The aim is to find the share of Zn replaced by Mg at which ZnCN2 (I-42d) has a band gap of 4.507 eV, to within 0.070 eV. Calculations use r2SCAN in VASP. Runs are possible only at 0, 25, 50, 75 and 100 %.

A first calculation at 50 % yields 4.150 eV.
Too low. A second run at 75 % is needed to see the trend. It gives 4.270 eV.
We go further in the same direction, to 100 %. The result is 4.643 eV.
The target of 4.507 eV lies between the results for 75 % and 100 %, which are neighbouring settings. Neither result is within the tolerance. The closest is 100 %, with 4.643 eV. A straight line between the two results reaches the target at about 91 %.